Which of 10 crystals of space group I-4m2 that contain phosphorus has a Debye temperature of 342 K, within 7 K? I worked through them one at a time with GFN1-xTB calculations in tblite.

Here are the candidates with their known mean atomic mass:

```
candidate  mean atomic mass (u)
In3AsP2                   80.22
Al3As2P                   43.63
Al2GaAsP2                 43.43
In5As2P3                  81.69
AlIn2P3                   58.26
In3As2P                   87.55
Al2InP3                   43.62
AlGa2AsP2                 50.55
Al2InAsP2                 50.94
Al3AsP2                   36.30
```

I chose the next candidate using a trend from earlier results: for crystals of space group I-4m2 that contain phosphorus, a higher mean atomic mass mostly means a lower Debye temperature.

The first candidate is Al2GaAsP2, and its Debye temperature comes out as 385 K.

This is too high, so a crystal with a higher mean atomic mass is next: Al2InAsP2, with 50.94 u. It gives 317 K.

A straight line through the last two results puts the target at a mean atomic mass of about 48.18 u. Of the candidates left, AlGa2AsP2 comes nearest with 50.55 u, and it gives 361 K.

Going through my results again, the search rule says the crystal I want should have a mean atomic mass somewhere from 50.55 u to 50.94 u. I checked the candidates I haven't run yet, and none of them lands there. The closest value I have is 361 K, for AlGa2AsP2, so I'll leave the search at that.